Aim: find among 13 crystals of space group P3m1 one whose band gap is 1.159 eV, within 0.060 eV. Candidates are run one by one with PBEsol+D3(BJ) in SIESTA 5.4.2.

Below, for each candidate, is its mean atomic mass, which is known beforehand.

```
candidate	mean atomic mass (u)
Zn2PCl	49.30
Cd8SeS7	75.17
BaAlSiH	48.35
MgCdSe2	73.66
Zn2HgTe2Se	110.92
Mg2ZnCdSe4	67.79
Na3LiS4	25.52
ZnCdAsI	94.90
AlIn2Sb3	103.65
Ga2AsP	61.34
GaInSb2	107.02
In6Sb5As	114.39
MgSiN2	20.10
```

For crystals of space group P3m1, earlier data show a smaller band gap mostly accompanying a higher mean atomic mass. That trend informs which candidate comes next.

1. First up is AlIn2Sb3, which gives 0.336 eV.
2. The value falls short, so we pick Ga2AsP, with a lower mean atomic mass of 61.34 u. Result: 0.977 eV.
3. A straight line through the last two results puts the target at a mean atomic mass of about 49.33 u. Of those left, Zn2PCl (49.30 u) is nearest, and it gives 0.000 eV.
4. Zn2PCl does not follow the rule of thumb: its result is further from the target. Mean atomic mass alone is not enough to guide the choice, and we go on. Since that is too low, MgSiN2 is run next for its lower mean atomic mass (20.10 u). It gives 1.545 eV.
5. Linear estimate from the last two results: a mean atomic mass of about 27.40 u. The closest remaining candidate is Na3LiS4, at 25.52 u, which gives 1.133 eV.

With 1.133 eV for Na3LiS4, the target of 1.159 eV is met, and the search ends after five runs.